Which of 13 crystals of space group I-42d that contain arsenic has an elastic constant C13 of 56.16 GPa, within 0.60 GPa? We answer this one candidate at a time. Each calculation uses PBEsol in GPAW. The table gives the volume per atom for each candidate. These values come from earlier calculations.

```
candidate	volume per atom (Å³)
GaBAs2	17.74
CdSnAs2	27.86
MgGeAs2	24.67
GaAlAs2	23.00
In2AsP	26.61
ZnSnAs2	25.01
ZnSiAs2	21.38
ZnGeAs2	22.44
GaInAs2	25.41
MgSnAs2	27.50
MgSiAs2	23.41
CdSiAs2	23.69
SrSiAs2	24.81
```

The choice rests on earlier results for crystals of space group I-42d that contain arsenic. There, a larger volume per atom mostly comes with a lower elastic constant C13. First candidate: GaAlAs2, with an elastic constant C13 of 53.12 GPa. The value falls short of the target. We pick a smaller volume per atom. ZnGeAs2 has 22.44 Å³ and yields 51.21 GPa. This result of ZnGeAs2 runs against the guide. So the volume per atom is not the only thing that counts. We go on with the search. As the last result is too low, ZnSiAs2, with a smaller volume per atom (21.38 Å³), was calculated next and gave 56.42 GPa. This crystal fits. The search is complete after three runs.